**Finding the biaxial strain in the (0001) plane that gives Sc2Al3In2N7 (R3m) a target minimum direct gap**

At which biaxial strain in the (0001) plane does the minimum direct gap of Sc2Al3In2N7 (R3m) come to 1.137 eV, within 0.010 eV? To answer this, LDA calculations are run in CP2K at several settings. The crystal structures used here were relaxed beforehand with r2SCAN. The set of settings for which runs can be carried out is fixed to -3, -2, -1 and 0 %.

A first run is made at 0 %. It gives 1.420 eV. Because the first run was made at an extreme setting and came out too high, every remaining choice lies on one side of it. The workflow therefore moves to -1 %, and this run returns 1.334 eV. The last two results define a straight line that reaches the target at about -3.3 %. Since the closest setting available is -3 %, the next run uses it and gives 1.140 eV. With this result inside the tolerance, the workflow stops, having used three runs in total.